The goal is the share of Ti replaced by Sn that brings the lattice parameter a of TiO2 (P6_222) to 5.980 Å, within 0.010 Å. We calculate with PBE in CP2K. For this question, the data set offers runs at 0, 33.3, 66.7 and 100 % and nowhere else.

A first run at 100 % returns 6.034 Å. A value that is too high at the outermost setting leaves only one direction open. The search therefore tries 66.7 % next and obtains 5.984 Å. With this result inside the tolerance, the search is complete.